Our goal here is a mean nearest-neighbour distance of 2.552 Å for W2MoSi6 (C222), within 0.001 Å. We vary the biaxial strain in the (001) plane and calculate each setting with PBEsol in VASP. Here the calculations cover -0.75, 0, +0.75 and +1.5 % and no other settings.

We begin with 0 %, which gives 2.556 Å. We're above the target, but with a single run we can't tell which direction helps. So we run at +1.5 % and get 2.549 Å. A straight line through the last two runs hits the target at about +0.86 %. The nearest setting we can use is +0.75 %, and it gives 2.552 Å. We are within the tolerance now, so we can stop. In total it takes three runs.